Screening crystals that contain aluminium by formation energy

There are 12 crystals that contain aluminium to choose from. We want one with a formation energy of -0.39 eV/atom, give or take 0.02 eV/atom. We calculate one candidate at a time with PET-OMat-S in UPET 0.3.1. Below is the mean nearest-neighbour distance of each candidate. These numbers are from earlier calculations.

| candidate | structure | mean nearest-neighbour distance (Å) |
|---|---|---|
| Al12Cu3Pt | Im-3m | 2.7499 |
| Al11Ga | Amm2 | 2.8423 |
| AlGa2SbAs2 | I-4m2 | 2.5344 |
| Na2Al2SiSn | P4mm | 2.8299 |
| YAlGaN3 | Imm2 | 2.1002 |
| LaYAl2Si2 | Imm2 | 2.6807 |
| InAlN2 | P2/m | 2.1452 |
| AlGaSbN | Pm | 2.1430 |
| Mn2AlB2 | Cmmm | 2.0029 |
| Al2In7Ni6 | R3 | 2.5526 |
| Ta3AlCo8 | R3m | 2.4740 |
| Al3In2As3P2 | R3m | 2.4596 |

Among crystals that contain aluminium, a larger mean nearest-neighbour distance mostly goes with a higher formation energy. This is known from earlier results. It guided my choice.

1. The first candidate is Al2In7Ni6. Its formation energy comes out as -0.22 eV/atom.
2. The result is above the target. The next candidate should have a smaller mean nearest-neighbour distance. We choose Al3In2As3P2, at 2.4596 Å. It gives -0.39 eV/atom.

This result is within the tolerance, so the search is over. This is the crystal we wanted.